Our aim is a formation energy of −0.87 eV/atom for BaAg2GeS4 (I-42m), within 0.01 eV/atom, by choosing the share of S replaced by Se. We find the right setting through r2SCAN calculations done with VASP 6.6.1. Calculations can be run only at the settings 0, 25, 50, 75 and 100 %.

The first run, at 0 %, gives −0.94 eV/atom. Since the first run sat at an extreme setting and gave too low a value, only one direction is left to search. The next run used 50 %. It gave −0.89 eV/atom. Fitting a straight line to the last two points, we expect the target at roughly 70 %. The closest available choice, 75 %, yields −0.87 eV/atom. This value is close enough to the target, so the search is finished.

Let us collect the runs from this section in one table, keeping the order in which they were done.

| share replaced (%) | formation energy (eV/atom) |
|---|---|
| 0 | −0.94 |
| 50 | −0.89 |
| 75 | −0.87 |